# Finding the pressure that gives VCo2MoSi2 (P-4m2) its desired density

At which pressure does the density of VCo2MoSi2 (P-4m2) reach 6.48 g/cm³, within 0.01 g/cm³? Calculations with SevenNet-l3i5 in SevenNet are used to answer this question. Within this study, a crystal can be computed at 0, 1.5, 3, 4.5 and 6 GPa only.

The first run, at 0 GPa, gives 6.43 g/cm³. It is well established that pressure raises the density. As the current result was too low, the setting 3 GPa was the sensible next choice, and it returned 6.52 g/cm³.

A straight line through the previous two results meets the target at approximately 1.7 GPa. Running at the nearest available setting, 1.5 GPa, gives 6.48 g/cm³. That is close enough to the target of 6.48 g/cm³, so the search stops after three runs.